Goal: find the biaxial strain in the (001) plane at which the volume per atom of Sr3HfTi2O9 (P4/mmm) is 13.4 Å³, give or take 0.1 Å³. The calculations are done with SevenNet-l3i5 in SevenNet. Only a fixed set of settings is available for runs, namely -1, 0, +1 and +2 %.

We start at 0 % and get 13.0 Å³.

We know that stretching a crystal usually gives it more volume. With the current value too low, that points toward +1 %, which comes out at 13.2 Å³.

Drawing a straight line through the last two results puts the target near +2.0 %. We run the closest setting, +2 %, and get 13.4 Å³.

This falls inside the tolerance, so the search is finished.

All runs mentioned so far are listed below in the order they were carried out.

| strain (%) | volume per atom (Å³) |
|---|---|
| 0 | 13.0 |
| 1 | 13.2 |
| 2 | 13.4 |